At which biaxial strain in the (001) plane does the in-plane stress of Ta3VO10 (Pm) come to 3.5 GPa? The answer is found by calculations with r2SCAN in VASP. A deviation of up to 0.9 GPa is accepted. Calculations are restricted to the settings -3, -1.5, +1.5 and +3 %.

Run one uses +3 %. It yields 6.9 GPa. The current value is too high. It is known that more stretching needs more tensile stress. The search therefore moves to −1.5 %, which gives −5.5 GPa.

The linear estimate through the two latest points is +1.8 %. Rounded to an available setting, this is +1.5 %. The calculation there gives 3.8 GPa. This value lies within the tolerance. The search is complete after three runs.